The aim is to find which of 10 crystals of three elements has a density of 10.3 g/cm³ within 0.2 g/cm³. Calculations with MACE-MPA-0 in MACE 0.3.16 treat the candidates one after the other. For every candidate, the mean atomic mass is already known and appears in the table below.

```
candidate  structure  mean atomic mass (u)
Cd4Sb2O       I4/mmm                   101
ZnGeCl6          R-3                    44
ZnIn2O4       I4/mmm                    51
Li2PbO3       Cmc2_1                    45
Ti4C3N          R-3m                    30
TiSnO4          Pmmm                    38
Al2CoNi         Cmcm                    43
RuOsB4          Pmm2                    56
GdH3O3        P6_3/m                    30
Fe7Pd6Pt      P4/mmm                    87
```

Earlier results for crystals of three elements show that those with a higher mean atomic mass mostly have a higher density, and this guides the choice of candidates. The first candidate is Al2CoNi, whose density comes out at 6.0 g/cm³. The result lies below the target, which points to Fe7Pd6Pt with its higher mean atomic mass of 87 u. It yields 10.3 g/cm³. With this result inside the tolerance, the search identifies this crystal and concludes after two runs.